A survey of crystals that contain cadmium for a chosen minimum direct gap

To find which of 9 crystals that contain cadmium reaches a minimum direct gap of 1.626 eV within 0.070 eV, the candidates are calculated one after another with CP2K at the PBE level. All crystals were first relaxed at the PBEsol level, and these structures were then used throughout.

The mean atomic mass of every candidate is already known and is listed in the following table.

| candidate | structure | mean atomic mass (u) |
|---|---|---|
| ZnCd2SeS2 | P3m1 | 72.2 |
| Cd2As3I | C2/c | 96.1 |
| Y3AlCdS7 | P6_3 | 52.5 |
| CdAs2O6 | P-31m | 39.8 |
| CdP2 | P4_32_12 | 58.1 |
| Cd2PbS3 | Imm2 | 88.0 |
| ZnCd2Se3 | P3m1 | 87.9 |
| Ca5CdO6 | Cm | 34.1 |
| SrZnCdAs2 | P3m1 | 83.1 |

Earlier results for crystals that contain cadmium point to a common trend: where the mean atomic mass is higher, the minimum direct gap is mostly smaller. This relation guided the choice of candidates.

The first candidate is CdAs2O6, whose minimum direct gap comes out as 2.332 eV. The value lies above the target, which points to a candidate whose mean atomic mass is higher. For CdP2, with 58.1 u, the result is 1.647 eV. This crystal is therefore the one that was sought, and the search ended there.